Screening crystals of space group R-3m that contain nitrogen for a target static permittivity

Among 10 crystals of space group R-3m that contain nitrogen, we search for one with a static permittivity of 8 within 1, calculating each candidate separately with PBE in VASP. Here are the candidates together with their band gap, taken from earlier calculations.

| candidate | band gap (eV) |
|---|---|
| Si5GeN8 | 2.39 |
| ScAl2InN4 | 1.49 |
| SrCN2 | 3.20 |
| Sr2BrN | 1.83 |
| MgSiN2 | 4.17 |
| CaCN2 | 3.58 |
| Sr2IN | 1.78 |
| ZnSiN2 | 2.14 |
| Sr2NF | 1.47 |
| ZrSi5N8 | 1.59 |

Earlier results for crystals of space group R-3m that contain nitrogen show that those with a larger band gap mostly have a lower static permittivity. This guides the choice of the next candidate.

To start, we take Sr2NF, which gives 26. Too high, then. Next is Si5GeN8, whose band gap of 2.39 eV is larger, and it yields 14. To bring the result down, the search picks a crystal with a larger band gap: SrCN2 (3.20 eV). It gives 8. That result matches the target of 8, and the search stops after three runs.